Strain along [010] under uniaxial stress as a means to set the volume per atom of AlGa7N8 (Cm)

The question is at which strain along [010] under uniaxial stress the volume per atom of AlGa7N8 (Cm) reaches 11.206 Å³, within 0.005 Å³. Calculations with MACE-MPA-0+D3(BJ) in MACE 0.3.16 answer it. The available runs are limited to -1.5, -1, -0.5 and 0 %.

At −0.5 %, the first run gives 11.268 Å³.

The result so far is too high. Since stretching a crystal usually gives it more volume, the next setting is −1 %. It gives 11.236 Å³.

A straight line through the last two points crosses the target at about −1.47 %. The run at −1.5 %, the nearest setting, gives 11.204 Å³.

This is within the tolerance. The search ends here.